We search 10 crystals that contain germanium for a band gap of 3.762 eV, within 0.100 eV. The calculations use HSE06@PBE in GPAW. One candidate is done at a time. Structures: relaxed first with PBEsol, a separate method. The mean atomic mass is known for all of them. It is listed below.

| candidate | mean atomic mass (u) |
|---|---|
| GeO2 (P6_322) | 34.9 |
| ZrHf2GeO8 (C2/m) | 54.1 |
| Si2GeSnO8 (Pm) | 31.3 |
| Ag6MoGeS8 (Pm) | 67.0 |
| SiGe2SnO8 (P3) | 35.0 |
| ZrSi2GeO8 (C2/m) | 29.0 |
| TaAlGe2O6 (Fm-3m) | 44.9 |
| Ge3CO8 (Cmmm) | 29.8 |
| Ag2Ge2O3 (R-3m) | 58.4 |
| Zr2HfGeO8 (P-4m2) | 46.8 |

Earlier data on crystals that contain germanium help here. Those with a higher mean atomic mass tend to have a smaller band gap. So the mean atomic mass points to the next candidate.

1. For GeO2, the first candidate, the calculation gives 5.168 eV.
2. Since the result is too high, the next candidate has a higher mean atomic mass. This is Zr2HfGeO8, with 46.8 u. Its result: 2.444 eV.
3. Linear estimate from the last two results: a mean atomic mass of about 41.0 u. The nearest remaining candidate is TaAlGe2O6 (44.9 u). Result: 3.205 eV.
4. Too low. Next comes a crystal with a lower mean atomic mass, SiGe2SnO8 (35.0 u). Result: 4.724 eV.

The search ends without a match. The results so far and the search rule place the wanted mean atomic mass between 35.0 u and 44.9 u. No untried candidate has a mean atomic mass in that range. The closest result was that of TaAlGe2O6, at 3.205 eV.